Runs with rVV10 in Quantum ESPRESSO are used to find the strain along [0001] under uniaxial stress at which AlCu (R-3m) reaches a volume per atom of 13.94 Å³. A deviation of up to 0.01 Å³ is accepted. The settings available for runs are -1.2, 0, +1.2 and +2.4 %, and no others.

First run: at 0 %, the value is 13.85 Å³.

The current value is too low. The next setting follows from physics, because stretching a crystal usually gives it more volume. We choose +1.2 %. It yields 13.94 Å³.

The result lies within the tolerance. No further runs are needed.